**Shortest interatomic distance of Ta (bcc) as a function of biaxial strain in the plane normal to [111]**

The question is which biaxial strain in the plane normal to [111] gives Ta (bcc) a shortest interatomic distance of 2.848 Å, allowing 0.002 Å. It is settled by r2SCAN calculations in the unnamed plane-wave code. The data cover the settings -2.5, -2.08, -1.67, -1.25, -0.83, -0.42 and 0 % and no others.

Starting at -2.5 % yields 2.808 Å.

So far the result is too low, and stretching a crystal usually moves its atoms apart. The search therefore moves to -2.08 %, which gives 2.817 Å.

The direction was right but the step too small. At -1.67 %, further on, the result is 2.826 Å.

Drawing a straight line through the two latest results puts the target near -0.67 %. At -0.83 %, the nearest setting, the result is 2.845 Å.

The last step went the right way but not far enough, so the next run goes further, to -0.42 %. It gives 2.854 Å.

The target of 2.848 Å lies between the results for the neighbouring settings -0.83 % and -0.42 %, but neither result is within the tolerance. The closest is -0.83 %, with 2.845 Å. A straight line between the two results reaches the target at about -0.69 %.